Which of 14 films that contain indium has a surface energy of 2.35 J/m², within 0.03 J/m²? We calculate the surface energy with PBEsol in the unnamed code, one candidate at a time.

We already know the mean nearest-neighbour distance of every candidate from earlier calculations. Here they are.

```json
[
  {"candidate": "Ga3InSb2AsP(010)", "crystal structure": "Cm", "film": "6.3 Å", "mean nearest-neighbour distance (Å)": 2.473},
  {"candidate": "ScIn3C3(11-20)", "crystal structure": "P-6m2", "film": "5.7 Å", "mean nearest-neighbour distance (Å)": 2.141},
  {"candidate": "In2CuAu3(110)", "crystal structure": "P4mm", "film": "10.0 Å", "mean nearest-neighbour distance (Å)": 2.776},
  {"candidate": "Al2InAs2P(100)", "crystal structure": "I-4m2", "film": "4.1 Å", "mean nearest-neighbour distance (Å)": 2.393},
  {"candidate": "Al2In2PN3(010)", "crystal structure": "Cm", "film": "3.5 Å", "mean nearest-neighbour distance (Å)": 1.918},
  {"candidate": "Ga2InAs3(100)", "crystal structure": "Imm2", "film": "10.2 Å", "mean nearest-neighbour distance (Å)": 2.470},
  {"candidate": "AlInSbN(11-20)", "crystal structure": "P3m1", "film": "5.8 Å", "mean nearest-neighbour distance (Å)": 2.100},
  {"candidate": "ScZnInO4(11-20)", "crystal structure": "R3m", "film": "6.8 Å", "mean nearest-neighbour distance (Å)": 1.971},
  {"candidate": "AlGa2In3P6(100)", "crystal structure": "C2", "film": "6.0 Å", "mean nearest-neighbour distance (Å)": 2.386},
  {"candidate": "AlIn2BN4(100)", "crystal structure": "I-4", "film": "6.8 Å", "mean nearest-neighbour distance (Å)": 1.675},
  {"candidate": "InCdAgSe3(010)", "crystal structure": "Cm", "film": "8.5 Å", "mean nearest-neighbour distance (Å)": 2.562},
  {"candidate": "In5Bi2P3(100)", "crystal structure": "I-4m2", "film": "8.8 Å", "mean nearest-neighbour distance (Å)": 2.611},
  {"candidate": "InAu3Sb2(100)", "crystal structure": "I4/mmm", "film": "5.9 Å", "mean nearest-neighbour distance (Å)": 2.752},
  {"candidate": "GaInSb2(010)", "crystal structure": "Cm", "film": "8.6 Å", "mean nearest-neighbour distance (Å)": 2.783}
]
```

Earlier results for films that contain indium show that a larger mean nearest-neighbour distance mostly goes with a lower surface energy. This guides the choice. For In2CuAu3(110), the first candidate, the surface energy is 0.58 J/m². The result is below the target. Next: a crystal with a smaller mean nearest-neighbour distance, namely AlIn2BN4(100) (1.675 Å). Result: 2.34 J/m². This crystal meets the target of 2.35 J/m². The search ends after two runs.